Picking out one of the crystals of space group P4/mmm that contain platinum by its maximum atomic spin moment

Using VASP 6.6.1 with rSCAN, I went through 10 crystals of space group P4/mmm that contain platinum one at a time to find one with a maximum atomic spin moment of 3.375 μB, within 0.010 μB. These runs start from structures that PBEsol had already relaxed.

Earlier calculations give the density of states near the Fermi level of every candidate, listed below.

| candidate | DOS within 0.2 eV of the Fermi level (states/eV per atom) |
|---|---|
| FeCuPt2 | 0.63 |
| Co5Ni2Pt3 | 0.98 |
| GdPtSn2 | 0.51 |
| FeNiPdPt | 0.63 |
| FeCoNiPt | 0.50 |
| FeNi6Pt | 1.01 |
| Fe5Ni2Pt3 | 0.65 |
| FeNiPt2 | 0.58 |
| LiFePt2 | 0.60 |
| Fe3Pt | 0.68 |

The choice leans on earlier results for crystals of space group P4/mmm that contain platinum, where a higher density of states near the Fermi level has mostly meant a smaller maximum atomic spin moment.

The first run is for GdPtSn2: 6.814 μB.

The result is above the target, so the next candidate should have a higher density of states near the Fermi level. Co5Ni2Pt3 has 0.98 states/eV per atom and comes out at 2.069 μB.

Too low. Going to a lower density of states near the Fermi level, I picked Fe3Pt (0.68 states/eV per atom), which gives 3.048 μB.

A straight line through the last two results puts the target at a density of states near the Fermi level of about 0.58 states/eV per atom. Among the remaining candidates, FeNiPt2 comes nearest, at 0.58 states/eV per atom. It gives 3.400 μB.

A linear estimate from the two most recent results suggests a density of states near the Fermi level of approximately 0.59 states/eV per atom. The nearest remaining candidate is LiFePt2, with 0.60 states/eV per atom, which yields 3.381 μB.

This crystal fits the target of 3.375 μB. The search ends here.